The task is to find which of 12 crystals that contain bismuth has a maximum zone-centre phonon frequency without LO shift of 370 cm⁻¹, within 20 cm⁻¹. The maximum zone-centre phonon frequency without LO shift is calculated for one candidate at a time with MACE-MPA-0+D3(BJ) in MACE. For all candidates, the mean atomic mass is known beforehand:

```
candidate	mean atomic mass (u)
BiSb3Te6 (Pm)	134
Ba2Ca2BiPS (I4mm)	90
CuBiCl2O (Cmcm)	72
Bi2Te2S (R3m)	141
ScBiO3 (R3c)	60
NaZr2BiO6 (P4/mmm)	51
InBi3S6 (R3m)	93
Bi2Sb4Te9 (Cm)	137
Bi2Sb2Te3Se3 (Pm)	128
Na2BiSbO4 (C2)	55
Bi4Te3S3 (P2/m)	131
Si4BiSb3O14 (R-3m)	41
```

The choice of candidate follows a trend from earlier results for crystals that contain bismuth: where the mean atomic mass is higher, the maximum zone-centre phonon frequency without LO shift is mostly lower.

The first candidate is Bi2Te2S, with a maximum zone-centre phonon frequency without LO shift of 215 cm⁻¹.

Since the value is below the target, a crystal with a lower mean atomic mass is chosen next. This is Bi2Sb2Te3Se3, at 128 u, and it gives 180 cm⁻¹.

For Bi2Sb2Te3Se3, the result moved the wrong way. The mean atomic mass is therefore not the only factor, and the search continues. To raise the result, the search moves to a lower mean atomic mass, choosing Ba2Ca2BiPS (90 u). Its result is 382 cm⁻¹.

With this value inside the tolerance, the crystal is the one sought, and the workflow finishes after three runs.